I searched 11 crystals that contain silver for a formation energy of -1.248 eV/atom within 0.040 eV/atom. The formation energy of each candidate was computed individually with HSE06 in VASP 6.6.1. Earlier calculations give the volume per atom for every candidate, as shown below.

<table>
<tr><th>candidate</th><th>structure</th><th>volume per atom (Å³)</th></tr>
<tr><td>Cd2Cu3AgI8</td><td>C2</td><td>35.651</td></tr>
<tr><td>AlAgO2</td><td>P6_3/mmc</td><td>11.037</td></tr>
<tr><td>CdCuAgSiTe4</td><td>I-4</td><td>29.928</td></tr>
<tr><td>AlGaAg2Se4</td><td>I-4</td><td>24.924</td></tr>
<tr><td>Zn2GaAgS4</td><td>I-42m</td><td>20.777</td></tr>
<tr><td>GaAgSe2</td><td>I-42d</td><td>25.078</td></tr>
<tr><td>ScInAg2S4</td><td>I-4</td><td>24.628</td></tr>
<tr><td>Sc2CuAgS4</td><td>P222_1</td><td>22.742</td></tr>
<tr><td>ScInAg2S4</td><td>P2/m</td><td>23.787</td></tr>
<tr><td>Ag4WMoO8</td><td>F-43m</td><td>14.884</td></tr>
<tr><td>Ag2HgSiTe3S</td><td>Cm</td><td>29.807</td></tr>
</table>

Among crystals that contain silver, a larger volume per atom has mostly gone with a higher formation energy in earlier results. This guided the choice of candidates.

I began with ScInAg2S4 (I-4), which gave -0.908 eV/atom. The value was too high. Zn2GaAgS4 has a smaller volume per atom (20.777 Å³) and gave -0.777 eV/atom. Zn2GaAgS4 did not follow the expected trend, and its result lies further from the target. Factors other than the volume per atom evidently play a part. To bring the value down, I chose Ag4WMoO8, whose volume per atom is smaller at 14.884 Å³. Its result was -1.242 eV/atom. The calculation for Ag4WMoO8 gave -1.242 eV/atom, which meets the target of -1.248 eV/atom.